Calculations with PET-OMAD-S in UPET determine which biaxial strain in the (100) plane brings the volume per atom of Zr2Hf5C7 (C2/m) to 12.211 Å³, within 0.030 Å³. The available settings are restricted to -3, -2, -1 and 0 %.

At 0 %, the first calculation yields 12.382 Å³. The current value is too high. Since stretching a crystal usually gives it more volume, the next run moves to -1 %, which gives 12.218 Å³. With this result inside the tolerance of the target, the search is complete.